Target for this search: an ionisation energy of 5.502 eV, within 0.040 eV, among 13 films that contain gallium. Candidates are calculated in turn with SCAN in VASP. Before these calculations, all structures were relaxed with PBEsol. Listed here is band gap for the candidates, as found in earlier calculations.

| candidate | crystal structure | film | band gap (eV) |
|---|---|---|---|
| GaIn3N4(010) | Cm | 5.2 Å | 0.679 |
| Al5GaSeC3S2(10-10) | – | 10 Å, Ga at the surface | 1.715 |
| GaAlN2(11-20) | P3m1 | 9.4 Å | 2.704 |
| Ga2Cu2Te3S(110) | – | 8 Å, S at the surface | 1.103 |
| Al2Ga2InP5(100) | Imm2 | 3.9 Å | 1.998 |
| ScAlGaN3(110) | I4mm | 8.6 Å | 1.908 |
| GaCuTe2(110) | – | 8 Å, Te at the surface | 0.940 |
| GaSb(110) | zinc blende | 10.8 Å | 0.493 |
| GaIn4AsP4(010) | Cm | 6.2 Å | 0.757 |
| Ga3AsP2(100) | I-4m2 | 3.9 Å | 1.937 |
| GaInN2(010) | Cm | 6.7 Å | 1.122 |
| AlGaInSb3(11-20) | P3m1 | 8.9 Å | 0.813 |
| AlGaIn2N4(11-20) | R3m | 6.7 Å | 1.129 |

Among films that contain gallium, a larger band gap has mostly gone with a higher ionisation energy in earlier results, and the choice here follows this.

Starting with GaCuTe2(110), the calculation gives 4.848 eV. Since the result is too low, Al5GaSeC3S2(10-10) is chosen next for its larger band gap of 1.715 eV, and it gives 5.155 eV. Joining the last two results by a straight line gives a band gap of about 2.591 eV. GaAlN2(11-20), with 2.704 eV, is nearest among those left and yields 6.062 eV. From the last two results, a straight line points to a band gap of about 2.093 eV. Closest to that is Al2Ga2InP5(100), with 1.998 eV, which gives 5.676 eV. Next, ScAlGaN3(110) is chosen, since its band gap of 1.908 eV lies nearest to the 1.680 eV given by a straight line through the last two results. It gives 4.274 eV. The value lies below the target. A candidate with a larger band gap is needed. Ga3AsP2(100), at 1.937 eV, gives 5.486 eV. That matches 5.502 eV closely enough, so the search stops after six runs.